It was to be determined which of 9 crystals of two elements has a shear modulus of 35 GPa within 3 GPa. Candidates were calculated one after the other using UPET at the PET-OMAD-S level.

Values of mean nearest-neighbour distance from earlier calculations are collected below for all candidates.

| candidate | structure | mean nearest-neighbour distance (Å) |
|---|---|---|
| RbH | rock salt | 2.97 |
| HfCu | R-3m | 2.76 |
| Ag3Rh | Cu3Au type | 2.82 |
| PdIr | Pmmm | 2.68 |
| WO3 | P4/nmm | 1.83 |
| Zn3Ag5 | Amm2 | 2.77 |
| LiI | zinc blende | 2.74 |
| HfAl | Cmcm | 2.73 |
| ZrP | rock salt | 2.62 |

For crystals of two elements, it was found earlier that the shear modulus is mostly lower where the mean nearest-neighbour distance is larger. This trend is used in selecting candidates. For PdIr, calculated first, the result was 124 GPa. Since the last result was too high, a candidate with a larger mean nearest-neighbour distance was taken. For RbH (2.97 Å), 9 GPa was obtained. A linear estimate from the last two results indicated a mean nearest-neighbour distance of about 2.90 Å. The nearest remaining candidate, Ag3Rh (2.82 Å), yielded 35 GPa. This crystal is therefore the one that was sought, and the search is ended.